Screening crystals that contain sodium for a target refractive index

Which of 13 crystals that contain sodium has a refractive index of 1.383, within 0.040? This was determined by calculating the refractive index of one candidate at a time in the unnamed plane-wave code with PBE. From earlier calculations, band gap is available for every candidate and is given in the table below.

| candidate | structure | band gap (eV) |
|---|---|---|
| NaCNO | R3m | 4.44 |
| Na2LiBi3S6 | C2/m | 1.43 |
| NaLi3F4 | Pm-3m | 7.62 |
| NaGe2N3 | Cmc2_1 | 2.28 |
| Na3TaSe4 | I-43m | 1.65 |
| Na3VO4 | I-42m | 3.83 |
| Na4GeCS6 | Cm | 1.27 |
| K2Na2GeSe4 | Fddd | 1.45 |
| K2NaAlAsP | Ima2 | 1.24 |
| K2NaLiAu4S4 | Imm2 | 2.13 |
| NaF | rock salt | 6.09 |
| NaNO3 | R-3c | 3.04 |
| Na2MgC2O6 | R-3 | 4.49 |

For crystals that contain sodium, earlier results show that a larger band gap mostly goes with a lower refractive index. This was used to guide the choice. Na2LiBi3S6 was calculated first and gives 2.945. Too high a value is obtained, so the search moves to a larger band gap. NaLi3F4, at 7.62 eV, gives 1.409. This is therefore the crystal that was being looked for, with the target of 1.383 met within tolerance.